At which thickness of a film with (001) faces does the work function of HfC (rock salt) reach 4.24 eV, within 0.02 eV? This is answered here by calculations with LDA in Quantum ESPRESSO. The runs were limited to 4.6, 6.9, 9.2 and 11.4 Å, and any answer has to be chosen from among these settings.

We begin at 4.6 Å, where the calculation gives 3.34 eV. Run one used an extreme setting and fell short of the target. With only one direction left to try, 9.2 Å came next and gave 4.24 eV. This meets the target within the tolerance, and the search stops after two runs.